# A survey of crystals of space group I-4m2 for a chosen minimum direct gap

The aim is to identify one of 8 crystals of space group I-4m2 with a minimum direct gap of 8.0 eV, accurate to 0.1 eV, and LDA calculations in SIESTA 5.4.2 are carried out candidate by candidate. The table below lists the volume per atom of each candidate, taken from earlier calculations.

\begin{tabular}{lr}
\hline
candidate & volume per atom (Å³) \\
\hline
CO2 & 7.75 \\
AlIn2N3 & 13.40 \\
Al2CuAsS2 & 19.25 \\
AlB2PN2 & 9.12 \\
AlGa2SbAs2 & 24.34 \\
Al2CuAsTe2 & 25.06 \\
ZnCd2SeS2 & 23.31 \\
Al2CuAsSe2 & 21.51 \\
\hline
\end{tabular}

Among crystals of space group I-4m2, earlier results indicate that a larger volume per atom mostly goes together with a smaller minimum direct gap, which served as a guide in selecting the next candidate.

1. Calculated first, ZnCd2SeS2 has a minimum direct gap of 1.1 eV.
2. The value lies below the target, which points to a candidate whose volume per atom is smaller. For CO2, with 7.75 Å³, the result is 8.0 eV.

CO2 meets the target with 8.0 eV, after two runs.